### Worked exercise: finding the share of S replaced by O that gives CaS (rock salt) a chosen shear modulus

Problem: at which share of S replaced by O does the shear modulus of CaS (rock salt) reach 79 GPa, within 2 GPa? We answer this with calculations using PBEsol in Quantum ESPRESSO. The calculations are limited to the settings 0, 25, 50, 75 and 100 %.

A first calculation at 50 % yields 53 GPa. That is too low. A single point does not show the trend. A run at 0 % gives 42 GPa.

The value moved away from the target. So the next run is at 100 %, in the opposite direction. The result is 80 GPa. The value matches the target within the tolerance. The search is complete after three runs.